Target: a maximum zone-centre phonon frequency without LO shift of 219.57 cm⁻¹, within 10.00 cm⁻¹. The candidates are 14 crystals with the half-Heusler structure. Their maximum zone-centre phonon frequency without LO shift is calculated one by one with SevenNet-l3i5 in SevenNet.

For each candidate, the volume per atom is known from previous calculations. The table collects these values.

```
candidate	volume per atom (Å³)
LiPtSi	15.7
VNiP	13.1
RuSiGe	16.2
AlCoCu	14.2
ThPtSn	26.5
PdPtSi	15.7
HfPtSi	18.9
RbAgSe	31.8
CuPtSb	19.0
CoWSi	14.3
VFeSb	16.2
HfCoAs	17.7
TaCoSi	15.1
ZnPtSi	17.0
```

Earlier results cover crystals with the half-Heusler structure. In them, a lower maximum zone-centre phonon frequency without LO shift usually accompanies a larger volume per atom. That trend guides which candidate comes next.

First candidate: ThPtSn. The calculation gives 137.69 cm⁻¹.

That is too low. The next candidate has a smaller volume per atom. It is CuPtSb, with a volume per atom of 19.0 Å³. It gives 172.57 cm⁻¹.

The result is too low. Next comes RuSiGe, with a smaller volume per atom of 16.2 Å³. Its value is 271.76 cm⁻¹.

A linear estimate from the last two results points to a volume per atom near 17.7 Å³. The closest candidate left is HfCoAs, with 17.7 Å³. Its result is 218.64 cm⁻¹.

This is the crystal sought. The search is complete.